Here the question is at which biaxial strain in the (11-20) plane the density of Zn2TeSe (P3m1) comes to 5.53 g/cm³ (within 0.01 g/cm³). Calculations with PET-MAD-S 1.6 in UPET 0.3.1 provide the answer. Runs are available at -1.5, -1, -0.5 and 0 % and at no other settings.

At 0 %, the starting point, the result is 5.46 g/cm³. The value so far is too low. Since stretching a crystal usually lowers its density, the next run moved to -0.5 %, which gave 5.50 g/cm³. The linear estimate based on the last two runs is about -0.88 %. Running at -1 %, the nearest setting on offer, gives 5.53 g/cm³. This is within the tolerance of the target value, so the search ends here after three runs.